**The effective electron mass of crystals of three elements: locating a chosen value**

One at a time, 15 crystals of three elements are calculated with PBE in GPAW until one shows an effective electron mass of 0.80 mₑ, within 0.06 mₑ. The crystal structures had been relaxed with r2SCAN before these calculations.

Listed below is the minimum direct gap of each candidate, taken from earlier calculations.

| candidate | structure | minimum direct gap (eV) |
|---|---|---|
| HfSi2C3 | P3m1 | 0.579 |
| Cd4HgTe5 | I-4 | 0.395 |
| CsCu2Br3 | Cmcm | 1.475 |
| ZrP2S6 | Fdd2 | 2.031 |
| HfP2S6 | Fdd2 | 2.338 |
| SiGeO4 | I-4 | 4.962 |
| ZrHfO4 | P2_1 | 3.653 |
| Mg3Al2S6 | R3 | 2.932 |
| Mg2PCl | P-6m2 | 1.234 |
| SiGeO4 | P1 | 4.616 |
| Zn3TeSe2 | P6_3mc | 0.606 |
| NaTlCl3 | Fm-3m | 1.456 |
| ZnSnO3 | R3c | 1.380 |
| InAgO2 | R-3m | 1.045 |
| PbClF | P4/nmm | 3.414 |

Since earlier results for crystals of three elements show a larger minimum direct gap mostly going with a larger effective electron mass, the candidates are chosen accordingly. The search starts with HfP2S6, which gives 1.59 mₑ. Since the result is too high, the next candidate has a smaller minimum direct gap. This is HfSi2C3, at 0.579 eV, and it gives 0.78 mₑ. Since this is within the tolerance of the target value, this crystal is the one that was looked for, found after two runs.